**Screening films with (010) faces that contain oxygen for a target electron affinity**

Which of 11 films with (010) faces that contain oxygen has an electron affinity of 4.20 eV, to within 0.10 eV? The electron affinity is calculated with LAK in VASP, one candidate at a time. All geometries were taken from earlier relaxations with PBEsol.

From earlier calculations, the band gap of each candidate is already known, as listed below.

| candidate | crystal structure | film | band gap (eV) |
|---|---|---|---|
| HfO2(010) | P2_1/c | 10.3 Å | 2.02 |
| SnSiO4(010) | Pc | 10.7 Å | 3.39 |
| GeSnO4(010) | Cmmm | 6.6 Å | 1.96 |
| ZrHfO4(010) | Pmmn | 3.6 Å | 4.21 |
| SiGeO4(010) | Cmmm | 12.3 Å | 2.98 |
| Nb2O5(010) | Pmmn | 19.3 Å | 1.57 |
| Ta2O5(010) | Pmmn | 19.5 Å | 1.54 |
| Al2SiGeO7(010) | Cm | 11.8 Å | 3.67 |
| LiBeBO3(010) | P-1 | 11.9 Å | 5.21 |
| HfSnO4(010) | Cmmm | 13.6 Å | 2.51 |
| Mg2SnO4(010) | Pbam | 14.7 Å | 3.88 |

Previous results for films with (010) faces that contain oxygen suggest that a larger band gap generally accompanies a smaller electron affinity. The choice of candidate is guided by this. We begin with Mg2SnO4(010), and its electron affinity is found to be 3.29 eV. The result is below the target. The next candidate should have a smaller band gap, and SnSiO4(010), at 3.39 eV, gives 4.99 eV. Drawing a straight line through the two most recent results, we expect the target near a band gap of 3.62 eV. The closest remaining candidate is Al2SiGeO7(010), at 3.67 eV, which yields 3.86 eV. Taking the results so far together with the rule that has guided the search, the crystal we are looking for should have a band gap between 3.39 eV and 3.67 eV. None of the candidates not yet tried falls within that range, so the search ends here. The closest result was that of Al2SiGeO7(010), at 3.86 eV.